For AlAs (zinc blende), the question is which shear strain between [110] and [001] yields a band gap of 1.29 eV within 0.02 eV. Calculations with PBE, carried out in CP2K 2026.2, provide the answer. No settings other than 0, +2.25, +4.5 and +6.75 % were considered in the runs.

The first run, at 0 %, gives 1.53 eV. A value that is too high at the very end of the range leaves only one direction open. The search accordingly moves to +2.25 %, where the result is 1.43 eV. Fitting a straight line to the last two results gives an estimate of about +5.4 %. The nearest available choice is +4.5 %, where the calculation returns 1.30 eV. This meets the target of 1.29 eV within the tolerance, which concludes the search after three runs.